## Screening crystals of space group P6_3/mmc for a given density

This section identifies which of 15 crystals of space group P6_3/mmc reaches a density of 4.601 g/cm³ to within 0.400 g/cm³. Each candidate is calculated in turn with PBE in VASP.

The candidates and their known mean atomic mass are as follows.

```
candidate  mean atomic mass (u)
SrAgBi                   134.82
Co2Mo                     71.27
Ti3AlB2                   32.03
NaO                       19.49
Tc2N                      69.34
VWN2                      65.70
LiTaS2                    63.00
GaInS3                    56.14
LiMg2                     18.52
VHI                       59.62
Sc2GaN3                   33.61
CsLiTe2                   98.76
HfFe2                     96.73
Ni3Sn                     73.70
Cu                        63.55
```

Among crystals of space group P6_3/mmc, a higher mean atomic mass mostly goes with a higher density, according to earlier results. The search uses this trend.

We start with Tc2N, which gives 10.316 g/cm³. Since the result exceeds the target, the next candidate has a lower mean atomic mass. This is LiMg2 (18.52 u), which gives 1.419 g/cm³. From the last two results, a linear estimate suggests a mean atomic mass of about 36.70 u. Among the remaining crystals, Sc2GaN3 (33.61 u) is closest, and its value is 4.327 g/cm³. This crystal is therefore the one sought, found after three runs.